Locating a crystal of required electron affinity among single layers

Which of 9 single layers has an electron affinity of 3.933 eV, within 0.080 eV? The electron affinity is calculated with vdW-DF-cx in SIESTA, one candidate at a time. The band gap of each candidate is known from earlier calculations and is listed below.

```json
[
  {"candidate": "GeSnSe4", "band gap (eV)": 0.286},
  {"candidate": "CdBr2", "band gap (eV)": 3.566},
  {"candidate": "CdCl2", "band gap (eV)": 4.194},
  {"candidate": "MoS2", "band gap (eV)": 1.798},
  {"candidate": "ZrTi2S6", "band gap (eV)": 0.256},
  {"candidate": "As", "band gap (eV)": 0.708},
  {"candidate": "ZrMo2O8", "band gap (eV)": 3.064},
  {"candidate": "PbBr2", "band gap (eV)": 2.959},
  {"candidate": "CdI2", "band gap (eV)": 2.486}
]
```

For single layers, earlier results suggest that a larger band gap usually comes with a smaller electron affinity, so the choice follows that trend.

1. We start with CdBr2, which gives 3.447 eV.
2. The result is below the target. The next candidate should have a smaller band gap, and PbBr2 (band gap 2.959 eV) gives 3.913 eV.

In total two runs were needed, and the crystal found is PbBr2, with 3.913 eV.